### Searching crystals of space group P-42m for a target maximum atomic spin moment

Which of 8 crystals of space group P-42m has a maximum atomic spin moment of 3.0 μB, within 0.1 μB? We answer this one candidate at a time. Each calculation uses PBEsol in VASP 6.6.1.

The volume per atom of every candidate is known from earlier calculations. It is shown below.

\begin{tabular}{lr}
\hline
candidate & volume per atom (Å³) \\
\hline
Co8GeN & 11.5 \\
MnAgPtPb & 17.8 \\
Ga2FeTe4 & 29.1 \\
FeCu3Se2S2 & 19.1 \\
Co8PN & 11.1 \\
ZrHf2MoO8 & 10.6 \\
Co8BN & 10.2 \\
Co8SiN & 11.3 \\
\hline
\end{tabular}

For crystals of space group P-42m, volumes per atom and maximum atomic spin moments mostly rise together in earlier results. So a larger volume per atom points to a larger maximum atomic spin moment. The choice follows this rule. The first calculation is for Co8BN. It yields 1.2 μB. This is too low. So a crystal with a larger volume per atom comes next. That is FeCu3Se2S2, with a volume per atom of 19.1 Å³. It gives 2.6 μB. The value falls short of the target. We pick a larger volume per atom. Ga2FeTe4 has 29.1 Å³ and yields 3.0 μB. This crystal is the one we were looking for. The search ends.